Tuning the band gap of Si2N2O (Cmc2_1) through the biaxial strain in the (100) plane

The question is at which biaxial strain in the (100) plane the band gap of Si2N2O (Cmc2_1) reaches 6.28 eV, to within 0.02 eV. Calculations with GPAW 26.7.0 at the HSE06@PBE level are used to answer it. The crystal structures had previously been relaxed with PBEsol. Calculations are, however, available only at 0, +1, +2 and +3 %, so the answer must be drawn from these settings alone.

A first calculation at +3 % produces 6.16 eV. At the extreme setting tried first, the value came out too low. This leaves only the settings on one side of it, and of these +2 % is the next to be tried, yielding 6.29 eV. This agrees with the target of 6.28 eV to within the tolerance, and the search ends after two runs. An interpolation between the calculated points puts the exact value of 6.28 eV at roughly +2.08 %.